The aim is the share of Mo replaced by W at which Mo (bcc) has a lattice parameter a of 3.136 Å, to within 0.001 Å. Calculations use PBEsol in the unnamed code. The available settings are 0, 25, 50, 75 and 100 %. No other setting can be run.

Starting at 50 %, the result is 3.142 Å.

The value is too high. One run gives no direction, so the next run is at 25 %, giving 3.136 Å.

This is within the tolerance. The search is complete after two runs.